**Adjustment of thickness of a film with (110) faces to reach a set ionisation energy for GaP (zinc blende)**

The question was at which thickness of a film with (110) faces the ionisation energy of GaP (zinc blende) would be 5.43 eV, with a tolerance of 0.01 eV. It was answered by runs with LDA in CP2K 2026.2. The available settings were limited to 3.9, 5.8, 7.8 and 9.7 Å, and no runs were made at other values.

The search began at 7.8 Å, where the calculation gave 5.46 eV. The result exceeded the target, but one run alone did not indicate the direction. A second run at 5.8 Å gave 5.51 eV. The previous step had gone the wrong way. With the direction reversed, the next run at 9.7 Å gave 5.42 eV. With this value inside the tolerance, the search was complete after three runs.